Task: find which of 15 sheets that contain iodine has an ionisation energy of 6.656 eV, within 0.060 eV. The ionisation energy is calculated for one candidate at a time, with HSE06 in VASP. Before these calculations, the structures were relaxed with PBE+D3(BJ). The table lists the band gap for each candidate, from earlier calculations.

| candidate | form | band gap (eV) |
|---|---|---|
| AgI | 2 layers | 2.701 |
| LaIO | single layer | 4.818 |
| NbIBrO | 2 layers | 1.822 |
| InAgI4 | single layer | 1.647 |
| CuI | 4 layers | 2.949 |
| MgI2 | 3 layers | 4.542 |
| Bi2PICl2 | 2 layers | 1.608 |
| PbI2 | 2 layers | 3.183 |
| CdPbI4 | 2 layers | 3.048 |
| CdI2 | 2 layers | 3.310 |
| Cd2AsI | single layer | 1.073 |
| BiSbI6 | single layer | 2.917 |
| BiI3 | single layer | 3.307 |
| SbI3 | single layer | 2.774 |
| AlCuI4 | 3 layers | 1.476 |

The choice follows a trend seen in earlier results. For sheets that contain iodine, those with a larger band gap mostly have a higher ionisation energy.

We start with MgI2. Result: 7.005 eV.

Too high, so we look for a smaller band gap. CdI2 has 3.310 eV. It gives 6.934 eV.

The result is above target. We move to a smaller band gap and pick BiSbI6 (2.917 eV). Result: 6.691 eV.

That matches the target of 6.656 eV. This is the crystal sought.